For Si3GeSnC3 (Pm), the pressure is varied until the calculated density equals 4.886 g/cm³ within 0.010 g/cm³. All runs use LDA in VASP. Calculations are available only at the following settings: 0, 2.5, 5, 7.5 and 10 GPa.

An initial run is made at 0 GPa and gives 4.740 g/cm³. With the result too low, the next setting is chosen on the side indicated by physics: pressure raises the density. The run at 2.5 GPa returns 4.818 g/cm³.

A straight line through the last two runs reaches the target at about 4.7 GPa. The nearest available setting is 5 GPa, which gives 4.892 g/cm³. This meets the tolerance, and the search is complete after three runs.